A crystal with a minimum direct gap of 4.14 eV, within 0.10 eV, was searched for among 11 crystals of three elements. To this end, the minimum direct gap was computed with Quantum ESPRESSO, using LDA, for one candidate at a time. The structures used here were obtained from a preceding relaxation with r2SCAN. Values of the mean atomic mass, available for all candidates beforehand, are collected below.

| candidate | structure | mean atomic mass (u) |
|---|---|---|
| BaPdO3 | P6_3/mmc | 58 |
| LiGaO2 | I4_1/amd | 27 |
| SrHfO3 | P4/mbm | 63 |
| KGaF4 | I-4m2 | 31 |
| Ge2SnN4 | Pm | 46 |
| HfSiO4 | P-3m1 | 45 |
| KIrS2 | P-3m1 | 74 |
| Y2Ge2O7 | C2/m | 40 |
| CsICl2 | R-3m | 83 |
| LiScO2 | P4_12_12 | 21 |
| ScInN2 | I4_1/amd | 47 |

For crystals of three elements, earlier results indicate that the minimum direct gap is mostly smaller when the mean atomic mass is higher. This relation was applied in selecting the candidates.

A value of 3.77 eV was obtained for the first candidate, LiGaO2. A crystal with a lower mean atomic mass was required, since the result was too low. For LiScO2, with 21 u, the calculation yielded 4.18 eV. This crystal matches the target of 4.14 eV within the tolerance and was accordingly taken as the result of the search.